**Tuning the lattice parameter a of InN (rock salt) by pressure**

The question is which pressure gives InN (rock salt) a lattice parameter a of 4.622 Å, within 0.005 Å. It was answered by calculations with PBEsol in VASP. Calculations are available only at the following settings: 0, 3, 6 and 12 GPa.

A first calculation at 0 GPa yields 4.650 Å. The value so far is too high. Since pressure usually shortens the lattice parameters, the next setting to try is 3 GPa, which gives 4.625 Å. That is close enough to the target of 4.622 Å, and the search ends.